## Target Grüneisen parameter for GaAs (zinc blende) and the share of Ga replaced by Al that yields it

Target: a Grüneisen parameter of 0.53 for GaAs (zinc blende), within 0.01. The share of Ga replaced by Al is varied. Runs use PBEsol in VASP. Runs are available only at 0, 25, 50, 75 and 100 %.

Run 1 at 75 % gives 0.58.

The value is above the target. With one run the direction is not known, so the second run is at 100 %. Result: 0.53.

This meets the target of 0.53. No further runs.